The question now is at which biaxial strain in the (110) plane the in-plane stress of CdCu2SiTe4 (I-42m) reaches 1.04 GPa, to within 0.20 GPa. I answer it with PBEsol calculations in VASP 6.6.1. I can only run the calculation at -2.4, -1.2, +1.2 and +2.4 %, so I will restrict the search to these settings.

My first calculation is at +2.4 %. It gives 2.29 GPa.

I have a value that is too high. Because more stretching needs more tensile stress, the next setting to try is -1.2 %, and it yields -1.20 GPa.

A linear estimate based on the last two runs points to about +1.1 %. At +1.2 %, the nearest available setting, the result is 1.17 GPa.

This is near enough to 1.04 GPa, and the search is finished.